The biaxial strain in the (0001) plane at which the density of GaInS2 (P-6m2) reaches 4.014 g/cm³, within 0.020 g/cm³, was determined from MACE-MPA-0+D3(BJ) calculations performed with MACE. No runs are possible at settings other than 0, +1.5, +3 and +4.5 %.

A first run at 0 % gave 4.250 g/cm³. The value obtained so far was too high. Since stretching a crystal usually lowers its density, the search moved to +3 %, which gave 4.021 g/cm³. With this value, the target is reproduced within the tolerance, and the search was terminated.